Among 14 crystals of four elements, we searched for one with an effective hole mass of 0.674 mₑ to within 0.090 mₑ. Each candidate was calculated in turn with LDA as implemented in GPAW 26.7.0. Structural relaxation was carried out earlier with a separate method, PBE. The minimum direct gap of each candidate is known from earlier calculations and is listed below.

```json
[
  {"candidate": "B4Sb2AsP (Pm)", "minimum direct gap (eV)": 0.689},
  {"candidate": "Al4Sb2AsP (Pm)", "minimum direct gap (eV)": 0.756},
  {"candidate": "Al2GaAs2P (P3m1)", "minimum direct gap (eV)": 1.107},
  {"candidate": "GaAuGeSe4 (I-4)", "minimum direct gap (eV)": 0.416},
  {"candidate": "CdPbTeS (R3m)", "minimum direct gap (eV)": 1.298},
  {"candidate": "ZnCdSn2O6 (R3)", "minimum direct gap (eV)": 0.994},
  {"candidate": "TaPb2BiO6 (Amm2)", "minimum direct gap (eV)": 1.935},
  {"candidate": "Cs2Au2I3Cl3 (Fmm2)", "minimum direct gap (eV)": 1.063},
  {"candidate": "LiInTeSe (I2_12_12_1)", "minimum direct gap (eV)": 1.250},
  {"candidate": "ScAlGa2O6 (Cm)", "minimum direct gap (eV)": 2.682},
  {"candidate": "ZrCuAgS3 (Cmcm)", "minimum direct gap (eV)": 0.461},
  {"candidate": "Mg6TeSe4S (P3m1)", "minimum direct gap (eV)": 1.294},
  {"candidate": "CdPbTeSe (P3m1)", "minimum direct gap (eV)": 1.149},
  {"candidate": "AlGaCu2Te4 (I-4)", "minimum direct gap (eV)": 0.388}
]
```

Among crystals of four elements, a larger minimum direct gap mostly goes with a larger effective hole mass, according to earlier results. We use this to guide the search. For the first candidate, GaAuGeSe4, the effective hole mass came out as 0.149 mₑ. The value was too low. The next candidate, Al4Sb2AsP, has a larger minimum direct gap of 0.756 eV, and it gave 0.331 mₑ. The last two results define a straight line that reaches the target at a minimum direct gap of about 1.397 eV. The nearest remaining candidate, CdPbTeS with 1.298 eV, gave 0.710 mₑ. It is therefore the crystal that was looked for. The search required three runs.